Solution: the strain along [010] under uniaxial stress needed for a given transverse strain of AlIn5As6 (Cm)

The task is to find the strain along [010] under uniaxial stress at which AlIn5As6 (Cm) has a transverse strain of -0.59 %, to within 0.06 %. The transverse strain is calculated with PBEsol in VASP. We are restricted to runs at -2, -1, +1 and +2 %.

We start at -2 %. The result is 0.57 %. It is known that a crystal that is stretched in one direction usually shrinks across it. Since the value so far is too high, this points the search toward -1 %, and that setting gives 0.29 %. From a straight line through the two latest points, the target should be near +2.1 %. At +2 %, the nearest possible setting, we get -0.59 %. Since this value lies within the tolerance, no further run is needed.